Sought: the biaxial strain in its plane at which Bi3SbTe6 (single layer) has an electron affinity of 4.035 eV, within 0.040 eV. Calculated with PBE in SIESTA 5.4.2. The structures used here were relaxed with PBEsol in advance. The settings open to calculation are -2.4, -1.2, 0, +1.2 and +2.4 %, and no others.

First run at -2.4 %: 3.704 eV. Because the first run, at the end of the range, already came out too low, the search moves to the remaining side and continues with -1.2 %: 3.920 eV. By a straight line through the last two runs, the target lies near -0.6 %. At 0 %, the nearest available setting, the result is 4.128 eV. No available setting gives 4.035 eV within the tolerance. It falls between the results for -1.2 % and 0 %, and the closer of these is 0 %, with 4.128 eV. Linear interpolation suggests about -0.5 %.